Using pressure to adjust the mean nearest-neighbour distance of GeSnS2O2 (Cmmm)

The goal is a mean nearest-neighbour distance of 2.087 Å for GeSnS2O2 (Cmmm), with a tolerance of 0.005 Å. We vary the pressure and calculate each case with MACE-MPA-0 in MACE. Only a fixed set of settings can be run: 0, 4, 8, 12 and 16 GPa.

We start at 8 GPa. The result is 2.112 Å. Here the result is too high. Since pressure usually brings the atoms closer together, we can tell where to look rather than guess. The next run uses 12 GPa, and it yields 2.089 Å. We are now within the tolerance, and the search is complete.